We look for a crystal with a formation energy of -1.169 eV/atom within 0.100 eV/atom among 13 crystals that contain niobium. Each candidate gets its own LDA calculation in VASP. We start from the mean nearest-neighbour distance of the candidates, which earlier calculations provide and the following table shows.

```
candidate     structure  mean nearest-neighbour distance (Å)
TiNbVN3            Imm2                               2.0639
TaNbSi2            Pmmm                               2.5693
LiNb2O5            Cmcm                               1.9012
NbVO4             P-4m2                               1.9559
NbReSe3S           P3m1                               2.4966
NbGa4Fe2WGe4      I-42m                               2.5049
NbAlRu2          P4/mmm                               2.6262
Na4Ta3NbO12       Im-3m                               2.1230
NbN            wurtzite                               1.9629
NbN              I4_1md                               2.1952
NbMo3S8           P-6m2                               2.3989
TiNbMo2           F-43m                               2.7187
TiNbN2           P4/mmm                               2.1351
```

For crystals that contain niobium, earlier results link a larger mean nearest-neighbour distance mostly to a higher formation energy. We pick candidates with this in mind.

We start with NbVO4, which gives -2.758 eV/atom. Since the value is too low, we choose NbMo3S8, with a larger mean nearest-neighbour distance of 2.3989 Å, and obtain -1.116 eV/atom. This meets the target -1.169 eV/atom, so this crystal is the one we look for. The search ends after two runs.